We search for the share of Ti replaced by Bi at which the work function of TiSe2 (sheet) equals 5.541 eV within 0.020 eV, using PBE in GPAW 26.7.0. The structures used here come from an earlier relaxation with PBEsol. Runs can only be done at 0, 8.33, 14.29 and 25 %. Nothing in between is available.

Starting at 0 %, the calculation returns 5.226 eV. Run 1 was at an end of the available range. The value was too low. The search continues on the one remaining side. Setting 8.33 % gives 5.332 eV. A straight line through the last two runs reaches the target at about 24.8 %. The nearest available setting is 25 %, which gives 5.549 eV. That is close enough to the target of 5.541 eV, so the search stops here after three runs.